At which strain along [11-20] under uniaxial stress does the band gap of YHSe (P-6m2) reach 2.030 eV, within 0.007 eV? Calculations with r2SCAN in VASP 6.6.1 are used to find out. For this, the options are 0, +0.8, +1.6 and +2.4 %, with nothing outside that list.

The first run, at 0 %, gives 2.073 eV. Run one used an extreme setting, and its value was too high. That leaves settings on one side only, and +1.6 % comes next, giving 1.984 eV. The last two runs, joined by a straight line, suggest about +0.77 %. At +0.8 %, the nearest setting on offer, the result is 2.028 eV. This is close enough to 2.030 eV, and the search ends.